Dependence of the lattice parameter a of AlCo (NiAs type) on share of Al replaced by In

A series of PBEsol calculations with VASP was used to identify the share of Al replaced by In at which the lattice parameter a of AlCo (NiAs type) comes to 2.72 Å, within 0.01 Å. Calculations are available only at the following settings: 0, 5.56, 12.5 and 25 %.

The first run, at 0 %, gives 2.68 Å. The first run used the extreme setting and returned a value that was too low. This left settings on a single side of it, of which 5.56 % was tried next. The result was 2.70 Å. The straight line through the last two points meets the target at roughly 11.1 %. We therefore ran 12.5 %, the nearest available setting, and obtained 2.72 Å. The result is within the tolerance, so no further runs were required.

All of the calculations discussed in this section are listed below in the order of execution.

| share replaced (%) | a (Å) |
|---|---|
| 0 | 2.68 |
| 5.56 | 2.70 |
| 12.5 | 2.72 |